The question here is at which pressure the change in volume per atom of FePt3 (P4/mmm) reaches -1.32 %, within 0.10 %. We answer it with PBEsol calculations in Quantum ESPRESSO 7.5. Runs can only be done at the following settings: 1.5, 3, 4.5 and 6 GPa.

At 6 GPa, the first calculation gives -2.13 %. With the first run at one end of the range and its value too low, the remaining choices all lie on one side. Running 3 GPa gives -1.10 %.

With 3 GPa and 6 GPa on either side of the target, 4.5 GPa is the natural next step. It gives -1.64 %. Between the neighbouring settings 3 GPa and 4.5 GPa, the result passes -1.32 %, but neither run is close enough to count. The best we have is 3 GPa, with -1.10 %. If the result changed linearly between the two, the target would be reached at about 3.6 GPa.